**Which share of Pd replaced by Au brings the transverse speed of sound of Pd (fcc) to a set value?**

Which share of Pd replaced by Au gives Pd (fcc) a transverse speed of sound of 1.74 km/s, to within 0.04 km/s? Runs with PBE in the unnamed code settle the question. For this task, you pick your runs from 0, 25, 50, 75 and 100 % and from nothing else.

At 100 %, the first calculation yields 0.99 km/s. Since the first run sits at an end of the available range and falls short of the target, the search continues on the one side that is left. The next run uses 50 % and gives 1.64 km/s. The result approaches the target without reaching it, so 0 % comes next and gives 1.89 km/s. From a linear estimate, the target lies at about 30 %. You run the nearest setting, 25 %, which gives 1.86 km/s. The target of 1.74 km/s lies between the results for 25 % and 50 %, which are neighbours among the available settings. Neither result falls within the tolerance, so the search ends without a match. The closest is 50 % with 1.64 km/s, and linear interpolation puts the target at about 39 %.